For CrOsO6 (P4/mbm), find the biaxial strain in the (001) plane at which the strain normal to the plane comes to -0.109 % within 0.009 %. Each run is a calculation with PBEsol in VASP. The setting must be one of -1, -0.5, +0.5 and +1 %, as no other runs are possible.

Starting at +0.5 %, the result is -0.051 %. Known from physics: a crystal that is stretched in a plane usually gets thinner across it. With the current value too high, the search moves to +1 % and obtains -0.104 %. The search therefore ends here, after two runs, with a result close enough to -0.109 %.